Finding the biaxial strain in the (001) plane at which TeO2 (P4_32_12) has a given density

Exercise: at which biaxial strain in the (001) plane does the density of TeO2 (P4_32_12) reach 5.77 g/cm³, within 0.01 g/cm³? We answer this with calculations using PBE in VASP. A calculation is possible at -1.6, -0.8, 0, +0.8 and +1.6 %, but at no other setting.

At +0.8 %, the first calculation gives 5.54 g/cm³.
The value so far is too low. We know that stretching a crystal usually lowers its density. So the next setting is 0 %, on the side this points to. It gives 5.61 g/cm³.
The last two runs define a straight line. On it, the target lies at roughly -1.83 %. The closest setting we can use is -1.6 %, which gives 5.76 g/cm³.
The target of 5.77 g/cm³ is reached within the tolerance. The search ends after three runs.